### Tuning the density of CaAl2 (cubic Laves) by biaxial strain in the (001) plane

I look for the biaxial strain in the (001) plane that gives CaAl2 (cubic Laves) a density of 2.510 g/cm³, within 0.006 g/cm³. Method: LDA, run in SIESTA. I can only run the calculation at 0, +1, +2 and +3 %.

At +1 % the result is 2.549 g/cm³.

The value so far is too high. Since stretching a crystal usually lowers its density, I moved to +2 %, which gave 2.511 g/cm³. This is close enough to 2.510 g/cm³. The search ends after two runs.